At which share of K replaced by Ag does the density of K (fcc) reach 9.7 g/cm³, within 0.5 g/cm³? PBE calculations in VASP answer this. The answer is limited to the computed settings, which are 0, 25, 50, 75 and 100 %.

The first run, at 50 %, gives 3.5 g/cm³. Since the result falls short of the target and a single run cannot show the direction, 75 % is tried next. The result is 6.5 g/cm³. The last step went the right way but not far enough, so 100 % is next. It gives 10.0 g/cm³. This meets the target: at 100 % the result is 10.0 g/cm³, after three runs.